At what biaxial strain in the (001) plane does the electronic permittivity of GaAl3N4 (P-43m) come to 4.911, within 0.005? Calculations with PBE in VASP 6.6.1 answer this. The available settings are limited to -2, -1, 0, +1 and +2 %.

Starting at -1 %, the result is 4.889. The result falls short of the target, but one point alone gives no direction. A second run at -2 % yields 4.870. From a straight line through the previous two runs, the estimate is about +0.2 %. The next run is at 0 %, as near to it as we can get, giving 4.914. The result falls within the tolerance, so the search is finished after three runs.

The following table gathers every run described so far, listed in the order they were made.

```
strain (%),electronic relative permittivity
-1,4.889
-2,4.870
0,4.914
```